Runs with PET-MAD-S 1.6 in UPET 0.3.1 are used to find the biaxial strain in the (100) plane at which HfSiO4 (Cmmm) has an in-plane stress of -7.3 GPa, to within 1.0 GPa. Calculations are available only at the following settings: -2.4, -1.2, +1.2 and +2.4 %.

The first run, at +1.2 %, gives 6.0 GPa. As the result to date is too high, and because more stretching needs more tensile stress, the search moves to -1.2 %. This gives -6.8 GPa. The result agrees with the target of -7.3 GPa within the tolerance, so the search stops here.